A target volume per atom among crystals that contain tantalum

The search covers 10 crystals that contain tantalum and seeks a volume per atom of 16.400 Å³, within 0.200 Å³. Each step is one optB86b-vdW calculation in VASP.

Each candidate's mean atomic mass, known in advance, is given below.

```
candidate           mean atomic mass (u)
TiTaNb2N4 (P4/mmm)                 58.83
TaN (NiAs type)                    97.48
TaTeS (P-6m2)                     113.54
Ta2VSi6 (Fmmm)                     64.59
TaNb4P5 (C2/m)                     70.74
Ta2W3C5 (P-6m2)                    97.35
Ta2NbN3 (Amm2)                     82.80
Ta2O5 (Cmmm)                       63.13
Ti2TaC3 (P-3m1)                    52.12
TiTaC2 (P4/mmm)                    63.21
```

Earlier results for crystals that contain tantalum show that those with a higher mean atomic mass mostly have a larger volume per atom. This guides the choice.

Starting with Ti2TaC3, the calculation gives 10.457 Å³. The value falls short of the target, so the choice moves to a higher mean atomic mass. TaNb4P5 (70.74 u) gives 16.399 Å³. The search is over: this is the crystal sought. Total: two runs.